Target minimum direct gap for Zn2SeS (P3m1): a search over strain along [0001] under uniaxial stress

At which strain along [0001] under uniaxial stress does the minimum direct gap of Zn2SeS (P3m1) come to 1.288 eV, within 0.006 eV? Calculations with PBEsol, run in VASP, are used to settle this. The available settings are -1, -0.5, 0, +0.5 and +1 %, and runs at any other setting are not possible.

At 0 %, the starting point, the result is 1.335 eV. Because the result is too high and one run cannot tell which way to go, +0.5 % is tried as a second setting, giving 1.306 eV. From the last two points, a linear estimate places the target at roughly +0.81 %. The run at +1 %, the closest setting on offer, returns 1.276 eV. The settings +0.5 % and +1 % are neighbours among those available, and the target of 1.288 eV lies between their results, yet neither result falls within the tolerance. The closest is +1 %, with 1.276 eV. A straight line between the two results reaches the target at about +0.80 %.